Candidates are drawn from 9 films with (11-20) faces, and for each in turn the surface energy is calculated with SevenNet-l3i5 in SevenNet. The aim is a value of 2.888 J/m², within 0.100 J/m².

For each candidate, the mean nearest-neighbour distance has already been calculated. The values are as follows.

| candidate | crystal structure | film | mean nearest-neighbour distance (Å) |
|---|---|---|---|
| MnCo(11-20) | WC type | 6.1 Å | 2.41 |
| NbP(11-20) | WC type | 9.9 Å | 2.52 |
| TaSiC2(11-20) | P6_3mc | 8.0 Å | 1.92 |
| CrAgSe2(11-20) | R3m | 5.6 Å | 2.47 |
| AlGaInAs3(11-20) | P3m1 | 6.2 Å | 2.50 |
| Fe3Co2Ni(11-20) | P-3m1 | 6.0 Å | 2.39 |
| KScO2(11-20) | R-3m | 4.8 Å | 2.23 |
| AlGa2As3(11-20) | P3m1 | 8.1 Å | 2.46 |
| NaSnS2(11-20) | R-3m | 3.8 Å | 2.55 |

The choice is guided by earlier results for films with (11-20) faces, in which a larger mean nearest-neighbour distance is mostly accompanied by a lower surface energy.

NbP(11-20) is taken first. Its surface energy is 2.102 J/m².

The value lies below the target, so Fe3Co2Ni(11-20), whose mean nearest-neighbour distance of 2.39 Å is smaller, is calculated next, giving 2.858 J/m².

The result falls within the tolerance of the target, so this is the crystal being sought.